Which of 11 crystals of two elements has a volume per atom of 9.9 Å³, within 0.8 Å³? The volume per atom is calculated for one candidate at a time, with revPBE+D3 in SIESTA 5.4.2.

The candidates and their known mean atomic mass are listed here.

| candidate | mean atomic mass (u) |
|---|---|
| LaBr3 (P6_3/m) | 94.7 |
| MgBr2 (R-3m) | 61.4 |
| ZnS (wurtzite) | 48.7 |
| HgSe (zinc blende) | 139.8 |
| BiF3 (Fm-3m) | 66.5 |
| SiC (zinc blende) | 20.0 |
| AlP (zinc blende) | 29.0 |
| MgI2 (R-3m) | 92.7 |
| Sb2S3 (R-3m) | 67.9 |
| GeO2 (rutile) | 34.9 |
| MgCl2 (R-3m) | 31.7 |

The rule for crystals of two elements is simple. A higher mean atomic mass mostly comes with a larger volume per atom. So mean atomic mass guides the search. Start with HgSe. The result is 28.2 Å³. This is too high, so we need a lower mean atomic mass. MgBr2 has 61.4 u. Its result is 26.9 Å³. Too high. Next is SiC, whose mean atomic mass is lower (20.0 u). The result is 10.5 Å³. This is the crystal we were looking for.